**Finding the strain along [010] under uniaxial stress that gives ZrHfTi2NbN5 (Imm2) a chosen volume per atom**

The task here is to find the strain along [010] under uniaxial stress at which the volume per atom of ZrHfTi2NbN5 (Imm2) comes to 10.447 Å³, within 0.010 Å³. We answer it by calculation with PET-OMAD-S in UPET. For this question the available settings are -1, 0, +1 and +2 %, and the answer must be drawn from among them.

We begin at 0 % and obtain 10.514 Å³. It helps here to recall that stretching a crystal usually gives it more volume. The value obtained so far is too high, so the next run uses -1 %, on the side this indicates, and yields 10.446 Å³. The result meets the target of 10.447 Å³ within the tolerance, which ends the search after two runs. An interpolation between the runs places the exact value of 10.447 Å³ at about -0.99 %.